**Search over share of Te replaced by S for the band gap of InTe (single layer)**

InTe (single layer): the share of Te replaced by S that gives a band gap of 2.63 eV within 0.03 eV is sought. Each run uses HSE06 in VASP. These calculations start from structures relaxed with PBE. The grid of settings is fixed at 0, 16.7, 50, 83.3 and 100 %, so every run has to use one of these.

First run at 16.7 % gives 2.07 eV. Result too low, direction unknown. At 83.3 %: 2.50 eV. The step went the right way but too little. At 100 % the result is 2.61 eV. Close enough to the target of 2.63 eV. Search finished.